### Search for a target estimated Vickers hardness among crystals that contain arsenic

The search seeks, among 11 crystals that contain arsenic, one with an estimated Vickers hardness of 4.36 GPa to within 0.09 GPa, calculating each candidate in turn with r2SCAN in GPAW.

Earlier calculations give the following volumes per atom for the candidates.

```
candidate           volume per atom (Å³)
Ga2In2AsP3 (Amm2)                  23.61
Ga5BAs6 (P3m1)                     21.40
Al3GaSb2As2 (Pm)                   25.94
Al3Ga3As5P (P3m1)                  22.51
AlGaInAs3 (P3m1)                   24.67
AlGa5As6 (P3m1)                    22.90
AlAs (zinc blende)                 22.94
Al2SbAs (P3m1)                     26.09
In4AsP3 (Pm)                       26.30
Al4As3P (P-4m2)                    22.32
InAs (zinc blende)                 28.41
```

The choice is guided by earlier results for crystals that contain arsenic, in which the estimated Vickers hardness is mostly lower where the volume per atom is larger.

1. The first candidate, Al3Ga3As5P, gives an estimated Vickers hardness of 7.12 GPa.
2. To lower the result, InAs, with a larger volume per atom of 28.41 Å³, is calculated next: 4.42 GPa.

It is thus the crystal sought, found after two runs.